Selection among films that contain phosphorus by electron affinity

The aim is to identify which of 8 films that contain phosphorus has an electron affinity of 3.70 eV, within 0.10 eV. The electron affinity is calculated for one candidate at a time, using r2SCAN in the unnamed plane-wave code. The mean nearest-neighbour distance of each candidate is known from earlier calculations and is listed below.

```
candidate        crystal structure    film  mean nearest-neighbour distance (Å)
AlGaSbP(11-20)                 R3m   4.2 Å                                2.375
Ga2InP3(10-10)              P6_3mc   3.4 Å                                2.319
RuPSe(010)                  P2_1/c  11.8 Å                                2.340
MgSiP2(110)                  I-42d  12.2 Å                                2.292
In5AsP4(11-20)                 R3m   4.2 Å                                2.500
Ba2Sr2P2O(100)              I4/mmm   4.8 Å                                2.777
Cs4CdAsP(11-20)                R3m   6.2 Å                                3.058
Ta2AsP(11-20)                P-6m2   6.6 Å                                2.490
```

The selection of candidates is guided by earlier results for films that contain phosphorus, in which a larger mean nearest-neighbour distance mostly goes with a smaller electron affinity.

For MgSiP2(110), the first crystal considered, the calculation gives 4.23 eV.

Being above the target, this result points to a crystal with a larger mean nearest-neighbour distance. AlGaSbP(11-20), whose mean nearest-neighbour distance is 2.375 Å, gives 3.66 eV.

With this result the search is complete after two runs. The crystal matches 3.70 eV within the tolerance.